To find which of 10 crystals of space group Pnma reaches a maximum zone-centre phonon frequency without LO shift of 164.90 cm⁻¹ within 30.00 cm⁻¹, the maximum zone-centre phonon frequency without LO shift is calculated for one candidate after another with PET-OMat-S+D3(BJ) in UPET. Candidates and their volume per atom, from prior calculations:

| candidate | volume per atom (Å³) |
|---|---|
| FeB2 | 7.05 |
| GaSbSe3 | 26.70 |
| MoTeSe | 22.35 |
| Sb2Se3 | 26.41 |
| SbBrO | 20.96 |
| CaMgSi | 21.84 |
| Cs3LiGe4 | 34.35 |
| LaScSe3 | 25.04 |
| Sb2Te3 | 31.80 |
| Li3NbO4 | 11.46 |

Trend from earlier results, limited to crystals of space group Pnma: larger volume per atom, mostly lower maximum zone-centre phonon frequency without LO shift. Candidates are picked accordingly. Run 1 is LaScSe3. Its maximum zone-centre phonon frequency without LO shift is 269.82 cm⁻¹. The value is above the target, so GaSbSe3 comes next. Its volume per atom, 26.70 Å³, is larger, and its result is 302.18 cm⁻¹. Against expectation, GaSbSe3 moved the result away from the target. The volume per atom is a rough guide only. To bring the value down, Sb2Te3 is taken next, with a larger volume per atom of 31.80 Å³. It gives 166.87 cm⁻¹. It matches the target of 164.90 cm⁻¹. Search complete after three runs.